**A target density among crystals that contain silver**

Let's search 13 crystals that contain silver for one whose density comes to 3.8 g/cm³, within 0.3 g/cm³, calculating one candidate at a time with vdW-DF-cx in SIESTA. Each candidate comes with a known mean atomic mass:

```
candidate                  mean atomic mass (u)
Ni5AgSn2 (Amm2)                              80
Ag5Au4Sn3 (P3m1)                            140
AgSi2P3 (Imm2)                               43
Ni3Ag3Sn2 (Amm2)                             92
AgRu3Si2 (P6/mmm)                            78
CuAg3Br4 (P-43m)                             88
AgW3 (Fm-3m)                                165
La4Al12CuAgAu2 (I4mm)                        72
Zn2AgAu (Heusler)                           109
Ag3SF2 (Immm)                                66
AlAgSe2 (R3m)                                73
Ag3W (Fm-3m)                                127
LaAgO3 (cubic perovskite)                    59
```

Here is what guides the choice: among crystals that contain silver, a higher mean atomic mass mostly goes with a higher density, going by earlier results.

Our first calculation is for CuAg3Br4, which comes to 5.2 g/cm³.

The result exceeds the target, and the search turns to a lower mean atomic mass. The choice is AlAgSe2, at 73 u, which yields 4.8 g/cm³.

The value is too high. A crystal with a lower mean atomic mass is taken next, Ag3SF2 (66 u), and gives 6.9 g/cm³.

Here the rule of thumb fails, since Ag3SF2 ends up further from the target, so something besides the mean atomic mass plays a part. With the result above the target, we chose AgSi2P3, which had a lower mean atomic mass at 43 u, and got 3.6 g/cm³.

That matches 3.8 g/cm³, so the search ends here after four runs.